The question is at which biaxial strain in the (001) plane the volume per atom of SiGeSn2O8 (P2/m) reaches 10.27 Å³, within 0.01 Å³. This is answered by calculations with PBEsol in the unnamed code. Only a fixed set of settings can be used for the runs, namely -3, -2, -1 and 0 %.

A first calculation was made at 0 %, giving 10.35 Å³. The value so far is too high. Since stretching a crystal usually gives it more volume, the next run uses −2 %, which gives 10.18 Å³. From a straight line through the two most recent results, the target should be met near −0.9 %. The run was made at −1 %, the nearest possible setting, giving 10.27 Å³. That lies within the tolerance, and no further runs were needed.